This entry records a search among 13 films with (110) faces for one with an ionisation energy of 6.9 eV, to within 0.1 eV. Candidates are calculated one after another using TPSS in VASP. Structural relaxation was carried out separately, with PBE, before the present calculations.

The candidates and their band gap, as obtained in earlier calculations, are as follows.

| candidate | crystal structure | film | band gap (eV) |
|---|---|---|---|
| V2Cd2O7(110) | C2/m | 5.5 Å | 2.633 |
| SiC(110) | zinc blende | 13.9 Å, H-capped | 1.651 |
| InAs(110) | zinc blende | 13.1 Å | 0.586 |
| Pb2TeS(110) | P4/mmm | 6.3 Å | 1.027 |
| Cs2PtBr6(110) | – | 8 Å, Br at the surface | 1.817 |
| SiS2(110) | I-42d | 11.4 Å | 2.625 |
| HgSe(110) | zinc blende | 4.4 Å | 1.222 |
| ZnO(110) | zinc blende | 9.8 Å | 1.222 |
| GaSb(110) | zinc blende | 4.4 Å | 0.988 |
| Cs2PtI2Br4(110) | – | 8 Å, I at the surface | 1.139 |
| Li3As(110) | Fm-3m | 19.5 Å | 1.322 |
| MgSiN2(110) | I-42d | 6.5 Å | 2.422 |
| NbN(110) | I4_1md | 7.2 Å | 0.175 |

Previous results for films with (110) faces point to a common tendency, namely that a larger band gap mostly accompanies a higher ionisation energy. This informs the choice.

The search began with ZnO(110). Its ionisation energy came out as 5.9 eV. The value lies below the target. The next calculation was for SiC(110), which has a larger band gap (1.651 eV), and the result was 5.1 eV. The result for SiC(110) moved away from the target, contrary to the rule of thumb. The band gap is evidently not the sole factor. The search continues. As the value is too low, the search moved to a larger band gap, choosing V2Cd2O7(110) (2.633 eV). The calculation gave 7.3 eV. Drawing a straight line through the previous two results pointed to a band gap of about 2.454 eV. Among those left, MgSiN2(110) (2.422 eV) was closest. Its result was 5.2 eV. A linear estimate from the last two results placed the target at a band gap of about 2.593 eV. The nearest candidate left was SiS2(110) (2.625 eV), which gave 6.9 eV. The result matches the target of 6.9 eV, so this is the crystal that was looked for. The search took five runs.